We want to find the share of Ge replaced by Si at which TiPtGe (half-Heusler) has a lattice parameter a of 5.987 Å, give or take 0.005 Å. To get there we run MACE-MPA-0 calculations in MACE. Keep in mind that runs are possible only at 0, 25, 50, 75 and 100 %, and at no other setting.

At 75 %, our first calculation comes out at 5.926 Å. The result is too low, and we need a second point to know which way to move. At 50 % we get 5.949 Å. The linear estimate from the last two runs is about 9 %. We take 0 %, the nearest setting we have, which gives 5.996 Å. The target lies between the results at 0 % and 50 %, so we try 25 %, which sits between them. It gives 5.973 Å. The target lies between the results for 0 % and 25 %, which are neighbouring settings, but neither result is within the tolerance. The closest is 0 %, with 5.996 Å. A straight line between the two results reaches 5.987 Å at about 10 %.